# Band gap across crystals that contain nitrogen: search for a target value

This search looks for a crystal with a band gap of 2.0 eV, within 0.1 eV, among 13 crystals that contain nitrogen. Each candidate in turn gets an HSE03 calculation in VASP. A relaxation with PBE precedes these calculations and supplies the crystal structures.

The following table gives the mean atomic mass of the candidates, known before the search.

| candidate | mean atomic mass (u) |
|---|---|
| Sc2InN3 (P-3m1) | 41.1 |
| ScAlInN3 (I4mm) | 38.1 |
| Ta7WCN5 (Amm2) | 109.5 |
| HfTiN2 (P4/mmm) | 63.6 |
| ScAlN2 (P4/mmm) | 25.0 |
| B2AsN (P-4m2) | 27.6 |
| KCuTeN2 (P-4m2) | 51.7 |
| GaAl3N4 (Pm) | 25.8 |
| La3Ti2N3O4 (Immm) | 51.5 |
| InN (wurtzite) | 64.4 |
| ScGaN2 (R-3m) | 35.7 |
| Al3Ga3PN5 (P3m1) | 32.6 |
| In2PN (P-4m2) | 68.7 |

For crystals that contain nitrogen, earlier results indicate that the mean atomic mass and the band gap mostly move in opposite directions. The search therefore picks candidates by their mean atomic mass.

We start with ScGaN2, which gives 2.5 eV. Too high, so we turn to Sc2InN3, whose mean atomic mass of 41.1 u is higher. It gives 1.9 eV. This meets the target of 2.0 eV, and the search stops after two runs.